For YScAl2O6 (P-3m1), we want the pressure at which its band gap equals 4.146 eV within 0.020 eV. Runs with PBE in Quantum ESPRESSO 7.5 settle this. Only the settings 0, 2.5, 5 and 10 GPa were available for the calculations.

The search begins at 0 GPa, with a result of 3.830 eV. Because the starting setting was already at the edge of the range, a result that is too low leaves the search with only one direction to move in. Trying 2.5 GPa next gives 3.917 eV. The straight line through the last two points meets the target at roughly 9.1 GPa. At 10 GPa, the closest available setting, the result is 4.152 eV. The result is within the tolerance, so the search is complete after three runs in total.